The question is simple: for which share of Se replaced by Te does the effective hole mass of Ga2SeS (single layer) come to 0.211 mₑ, within a margin of 0.005 mₑ? Calculations with PBE in GPAW supply the answer. Only certain settings are open to the calculations here, namely 0, 25, 50, 75 and 100 %.

We begin at 0 %, which yields 2.968 mₑ. The search began at an extreme setting, and the result came out too high. That leaves settings on one side only. Trying 25 % next gives 0.281 mₑ. That moved in the right direction but fell short, so we go further, to 50 %, and get 0.209 mₑ. Close enough to the target of 0.211 mₑ, that result ends the search.